Candidate by candidate, SevenNet-l3i5 calculations in SevenNet test 9 crystals of space group Cmmm that contain boron for a shear modulus within 1.0 GPa of 27.5 GPa. From earlier calculations, the formation energy of each candidate is known. The values are as follows.

| candidate | formation energy (eV/atom) |
|---|---|
| AlCu2B2 | 0.10 |
| FeWMoB2 | -0.42 |
| CoWMoB2 | -0.41 |
| MgMn2B2 | -0.29 |
| Hf2AlB2 | -0.77 |
| MnWMoB2 | -0.45 |
| AlRe2B2 | -0.23 |
| LuGaB4 | -0.34 |
| Mn2GaB2 | -0.40 |

Among crystals of space group Cmmm that contain boron, a higher formation energy mostly goes with a lower shear modulus, according to earlier results. The search uses this to pick its next candidate. We begin with Hf2AlB2, which gives 91.3 GPa. To bring the value down, we try AlRe2B2, with a formation energy of -0.23 eV/atom, which is higher. It returns 73.5 GPa. Since the value lies above the target, we choose AlCu2B2 for its higher formation energy, 0.10 eV/atom. Its result is 27.9 GPa. With that, the search finds its crystal and ends.